Finding the biaxial strain in the (0001) plane that gives In6As5P (P3m1) a target density

At what biaxial strain in the (0001) plane does In6As5P (P3m1) reach a density of 5.220 g/cm³, within 0.020 g/cm³? I worked it out with r2SCAN calculations in the unnamed plane-wave code. Keep in mind that I can only compute at -2.4, -1.2, 0, +1.2 and +2.4 %.

At 0 % the first calculation gives 5.407 g/cm³. So far the value is too high. We know that stretching a crystal usually lowers its density, so the next setting I tried was +1.2 %. It gave 5.316 g/cm³. From a linear estimate on the last two runs, the target should be at about +2.5 %. I went with +2.4 %, the nearest option, and it gives 5.227 g/cm³. This is close enough to 5.220 g/cm³, so no further runs were needed.

The table below lists all of these runs in the order I ran them.

| strain (%) | density (g/cm³) |
|---|---|
| 0 | 5.407 |
| 1.2 | 5.316 |
| 2.4 | 5.227 |